The strain along [001] under uniaxial stress is varied until the density of NbVMoO8 (Cm), calculated with r2SCAN in VASP 6.6.1, lies within 0.01 g/cm³ of 4.15 g/cm³. The choice is limited to -1, 0, +1 and +2 %, since runs are possible only there.

The first result, at 0 %, is 4.13 g/cm³. So far the result is too low, and stretching a crystal usually lowers its density. The search therefore continues with -1 %, giving 4.16 g/cm³. That is close enough to 4.15 g/cm³. The search needed two runs in all. Interpolating between the runs gives about -0.67 % for exactly 4.15 g/cm³.